**Tuning the mean nearest-neighbour distance of MoSnS4 (single layer) by biaxial strain in its plane**

This section determines the biaxial strain in its plane for which the mean nearest-neighbour distance of MoSnS4 (single layer) is 2.466 Å within 0.001 Å. All runs use PBE in GPAW. Runs are available at -1, 0, +1 and +2 % and at no intermediate or further settings.

The first calculation is done at 0 % and gives 2.460 Å.

The result so far is too low. Since stretching a crystal usually moves its atoms apart, the next run used +1 %, which gave 2.463 Å.

A linear estimate from the last two results gives about +2.0 %. The closest setting that can be used is +2 %, and it gives 2.466 Å.

This meets the target within the tolerance. The search stops here, with three runs made in total.